## Screening interlayer binding energies of sheets that contain bromine

The aim is an interlayer binding energy of 0.2661 J/m², within 0.0070 J/m², among 8 sheets that contain bromine. Each candidate gets its own PBE+D3(BJ) calculation in VASP.

The table below collects the layer spacing of each candidate, known from previous calculations.

```json
[
  {"candidate": "NbBrN", "form": "parallel, Br over Nb", "layer spacing (Å)": 5.65},
  {"candidate": "PtBrCl", "form": "parallel, Br over Br", "layer spacing (Å)": 5.05},
  {"candidate": "Cd2AsBr", "form": "parallel, Cd over Br", "layer spacing (Å)": 7.14},
  {"candidate": "GaCBr", "form": "parallel, Br over C", "layer spacing (Å)": 10.19},
  {"candidate": "ZrAsBr", "form": "parallel, As over As", "layer spacing (Å)": 6.24},
  {"candidate": "NiBrCl", "form": "turned 180°, Cl over Br", "layer spacing (Å)": 6.39},
  {"candidate": "ZrBrN", "form": "turned 180°, Br over N", "layer spacing (Å)": 9.76},
  {"candidate": "VAsBr", "form": "turned 180°, As over V", "layer spacing (Å)": 6.28}
]
```

Earlier results for sheets that contain bromine show that those with a larger layer spacing mostly have a lower interlayer binding energy. This guides the choice among the candidates. The search starts with PtBrCl, whose interlayer binding energy comes out at 0.3867 J/m². With the value too high, Cd2AsBr comes next for its larger layer spacing of 7.14 Å, and it gives 0.2671 J/m². This is the crystal we were looking for, so the search stops here.